### Tuning the volume per atom of ZrS2 (CdI2 type) through the strain along [11-20] under uniaxial stress

This study searches for the strain along [11-20] under uniaxial stress that brings the volume per atom of ZrS2 (CdI2 type) to 22.71 Å³, to within 0.02 Å³, using r2SCAN+rVV10 calculations in VASP 6.6.1. Runs can be performed at -2.4, -1.6, -0.8 and 0 %, and at no settings in between.

We start at -1.6 %, where the calculation yields 22.59 Å³. At this point the result is too low. It is known that stretching a crystal usually gives it more volume. This points the search toward -0.8 %, where the value is 22.70 Å³. The value is close enough to the target, and the search ends after two runs.